## Search over biaxial strain in the (11-20) plane for the volume per atom of Cd2SeS (P3m1)

Looking for the biaxial strain in the (11-20) plane that gives Cd2SeS (P3m1) a volume per atom of 27.424 Å³ (within 0.030 Å³). Using MACE-MPA-0+D3(BJ) in MACE. The available settings are 0, +0.75, +1.5 and +2.25 %. Nothing in between can be run.

At 0 % the value is 27.080 Å³. So far the value is too low. We know that stretching a crystal usually gives it more volume. That points to +0.75 %, which gives 27.243 Å³. By a straight line through the last two points, the target lies at about +1.58 %. The run at +1.5 %, the closest setting available, gives 27.417 Å³. This is within the tolerance of the target. The search ends.